The aim of this search is to find the biaxial strain in the (100) plane at which the density of CuAuSn8 (C222) reaches 8.001 g/cm³, within 0.020 g/cm³. The question is answered with PBE calculations in VASP. The calculations are possible at the settings -3.6, -2.4, -1.2 and 0 % and at no others.

As a starting point, a run at 0 % yields 7.889 g/cm³. Stretching a crystal usually lowers its density, as is known from physics. With the current value too low, this fixes the side on which the next setting lies, and -2.4 % was therefore run. Its result was 8.129 g/cm³. A linear estimate from the last two points puts the target at roughly -1.1 %. The next run is therefore made at -1.2 %, the nearest available setting, and gives 8.005 g/cm³. The value now agrees with the target of 8.001 g/cm³ within the tolerance, and the search is complete after three runs.